Which of 8 crystals that contain sulfur has a maximum zone-centre phonon frequency without LO shift of 395.4 cm⁻¹, within 5.0 cm⁻¹? We answer this by calculating the maximum zone-centre phonon frequency without LO shift of one candidate after another with LDA in SIESTA. Values of volume per atom for all candidates, known from earlier calculations, are collected in the table below.

```
candidate  structure  volume per atom (Å³)
Cd2SeS          P3m1                 25.73
Al2SeS2        P-3m1                 21.35
Mg4Te2SeS      P-42m                 28.10
In2SeS          C2/m                 23.37
ReSeS            R3m                 17.73
HfSnSe2S2       P2/m                 22.85
W2Te2SeS        P3m1                 21.01
In2CuAgS4        I-4                 21.82
```

Among crystals that contain sulfur, a larger volume per atom mostly goes with a lower maximum zone-centre phonon frequency without LO shift, according to earlier results. The search uses this trend.

The calculation begins with HfSnSe2S2 and yields 308.7 cm⁻¹.

This is below the target, so a crystal with a smaller volume per atom is next: W2Te2SeS, with 21.01 Å³. It gives 396.0 cm⁻¹.

This crystal meets the target, and no further candidates are examined.